This experiment searches 16 point defects in crystals that contain titanium for a defect formation energy of -1.672 eV, with a tolerance of 0.400 eV. The defect formation energy of each candidate is obtained separately with PBE in VASP. The outward shift of the neighbours of each candidate is known from earlier calculations and is listed below.

| candidate | crystal structure | defect | mean outward shift of neighbours (Å) |
|---|---|---|---|
| Zr2HfTiN4 | Pmm2 | Zr-on-Ti antisite, cell of 32 atoms | 0.04 |
| TiVO4 | Cmmm | Ti vacancy, +1% biaxial strain in the (001) plane, cell of 23 atoms | 0.20 |
| ZrTi2Pb3O9 | Pmm2 | Zr-on-Pb antisite (site 1 of 2), cell of 30 atoms | -0.16 |
| Ti3Al2MoN2 | P3m1 | Mo vacancy, cell of 31 atoms | -0.03 |
| ZrTiN2 | P4/mmm | N vacancy (next to 4 Ti and 2 Zr), cell of 31 atoms | 0.12 |
| Ti2MnNiO6 | R3 | Ti vacancy (3-fold site), cell of 39 atoms | 0.26 |
| TiBe12 | I4/mmm | Be vacancy (14-fold site), cell of 51 atoms | 0.02 |
| Mg2TiSiO6 | R3 | Mg vacancy (site 2 of 2), cell of 39 atoms | 0.10 |
| Ba2ZrTiO6 | P4mm | O vacancy (next to 2 Zr), cell of 29 atoms | 0.04 |
| Ti3CN2 | P-3m1 | N-on-C antisite, cell of 24 atoms | 0.01 |
| Hf3TiSe8 | – | Se-on-Hf antisite, sheet, cell of 36 atoms | -0.03 |
| HfTiSi4 | P2/c | Ti vacancy, cell of 23 atoms | -0.04 |
| Ti3NbO8 | P2/m | O vacancy (site 3 of 4), cell of 23 atoms | 0.22 |
| SrTi2PbO6 | Pmm2 | Ti vacancy, cell of 29 atoms | 0.28 |
| BaSrTi2O6 | Imm2 | O vacancy (site 2 of 3), cell of 29 atoms | 0.08 |
| TiAl6W | C2/m | Al vacancy (next to 8 Al, 2 Ti and 2 W), cell of 23 atoms | -0.03 |

Earlier work on point defects in crystals that contain titanium shows that a larger outward shift of the neighbours is mostly found together with a higher defect formation energy, and this is used to direct the search.

First to be calculated is the N vacancy in ZrTiN2, with 2.503 eV.

Since the value lies above the target, the N-on-C antisite in Ti3CN2 is chosen for its smaller outward shift of the neighbours of 0.01 Å. Its result is -1.634 eV.

This crystal meets the target of -1.672 eV, which concludes the search after two runs.